## Search among crystals that contain scandium for a target effective hole mass

Among 9 crystals that contain scandium, I searched for one whose effective hole mass equals 1.37 mₑ to within 0.04 mₑ, using r2SCAN calculations in VASP, one candidate at a time. The table below gives the minimum direct gap of every candidate, taken from earlier calculations.

```
candidate   structure  minimum direct gap (eV)
Y3Sc2InN6        P3m1                     1.41
LuYSc2O6          R32                     4.20
ScAg2BiS4        P2/m                     1.64
Sc2Al3B3N8         Pm                     2.59
Y2ScAlO6        P-6m2                     3.59
YSc2AlO6          R32                     4.14
Sc2H2C          I-4m2                     1.77
ScAlN2         Pca2_1                     2.26
YScAl2N4       P4/mmm                     0.87
```

I picked the next candidate using a trend seen in earlier results for crystals that contain scandium, where those with a larger minimum direct gap mostly also have a larger effective hole mass.

The effective hole mass of Y3Sc2InN6, the first candidate, is 0.62 mₑ. Because this is too low, I picked Y2ScAlO6 next, with a larger minimum direct gap (3.59 eV). The calculation yields 1.50 mₑ. Because this is too high, I picked Sc2Al3B3N8 next, with a smaller minimum direct gap (2.59 eV). The calculation yields 1.37 mₑ. That is within the tolerance of the target, and I stopped the search at this crystal.